Adjustment of biaxial strain in the (001) plane to reach a specified strain normal to the plane for TiAlNi2 (Heusler)

A target strain normal to the plane of -1.864 % for TiAlNi2 (Heusler), within 0.200 %, is approached by varying the biaxial strain in the (001) plane, with each run computed using r2SCAN in VASP 6.6.1. No settings other than -1.6, -0.8, +0.8 and +1.6 % were available for the calculations.

The search is started at +0.8 %, where -0.933 % is obtained.

+1.6 % was tried next, because the value so far was too high and a crystal that is stretched in a plane usually gets thinner across it. It gave -1.849 %. The result falls within the tolerance, and the search was terminated at this point.